Search for a wanted elastic constant C13 among crystals that contain arsenic

We look for a crystal with an elastic constant C13 of 6.9 GPa, within 0.7 GPa, among 10 crystals that contain arsenic. Candidates are calculated one at a time with PBE, using the unnamed plane-wave code.

From earlier calculations, the mean nearest-neighbour distance is already known for each candidate. The values are as follows.

| candidate | structure | mean nearest-neighbour distance (Å) |
|---|---|---|
| In4SbAs3 | P3m1 | 2.70 |
| Al4SbAsP2 | R3m | 2.44 |
| In4SbAsP2 | R3m | 2.63 |
| GaIn3As2P2 | R3m | 2.53 |
| AlGa2SbAs2 | P3m1 | 2.52 |
| Ga4SbAsP2 | R3m | 2.44 |
| V2MnCoAs2 | R3m | 2.36 |
| Al6As3P2N | P31m | 2.21 |
| K4ZnAsP | R3m | 2.89 |
| Ga4SbAs2P | P-42m | 2.48 |

For crystals that contain arsenic, earlier results indicate that the elastic constant C13 is mostly lower where the mean nearest-neighbour distance is larger. The choice of candidates follows this trend.

1. First, Al4SbAsP2 is calculated, giving 34.0 GPa.
2. Since the value is too high, the next choice is In4SbAsP2, with a larger mean nearest-neighbour distance of 2.63 Å. The result is 26.9 GPa.
3. The result is above the target. We therefore move to a crystal with a larger mean nearest-neighbour distance, namely In4SbAs3 (2.70 Å), which gives 23.8 GPa.
4. That is too high. A candidate with a larger mean nearest-neighbour distance is needed, so K4ZnAsP (2.89 Å) comes next and gives 6.8 GPa.

With this result, the search for a crystal near 6.9 GPa is complete.